Exercise: choosing among crystals of space group P2_1/m by mean nearest-neighbour distance

Task: search 10 crystals of space group P2_1/m for a mean nearest-neighbour distance of 2.0598 Å within 0.0300 Å, running LDA in CP2K 2026.2 for one candidate at a time.

The table below lists the mean atomic mass of each candidate, known in advance.

| candidate | mean atomic mass (u) |
|---|---|
| SbAsTe2Se | 106.2 |
| ZrTiS4 | 44.6 |
| MoO3 | 36.0 |
| Ga4O3 | 46.7 |
| Mo2Te3Se | 108.9 |
| ZrTiO4 | 33.8 |
| Cd3SO6 | 46.5 |
| In6Se7 | 95.5 |
| ZrTiSe4 | 75.8 |
| TiMoTeSe3 | 84.7 |

Guide: in earlier results for crystals of space group P2_1/m, the mean nearest-neighbour distance is mostly larger where the mean atomic mass is higher.

First, In6Se7. Its mean nearest-neighbour distance comes out as 2.7062 Å. Since the value is too high, Cd3SO6 follows, its mean atomic mass being lower at 46.5 u. It yields 1.8546 Å. The result is below the target, so we move to a higher mean atomic mass and take ZrTiSe4, at 75.8 u. Result: 2.5862 Å. A linear estimate places the target at about 54.7 u in mean atomic mass. Of the remaining crystals, Ga4O3 (46.7 u) is nearest. Result: 2.0424 Å. This is the crystal sought, found after four runs.